# Searching over the pressure for a wanted volume per atom in ZnCu2GeSe4 (I-42m)

The aim is to find the pressure at which ZnCu2GeSe4 (I-42m) has a volume per atom of 20.416 Å³, to within 0.070 Å³. The runs use PBEsol in GPAW. Only a fixed set of settings can be run here: 0, 2, 4 and 6 GPa.

The first run, at 0 GPa, gives 21.502 Å³.
So far the result is too high. We know that pressure lowers the volume per atom. That points to 2 GPa, which gives 20.933 Å³.
Going by a straight line through the last two results, the target should be near 3.8 GPa. At 4 GPa, the nearest setting, we get 20.442 Å³.
That matches 20.416 Å³ within the tolerance, so no more runs are needed.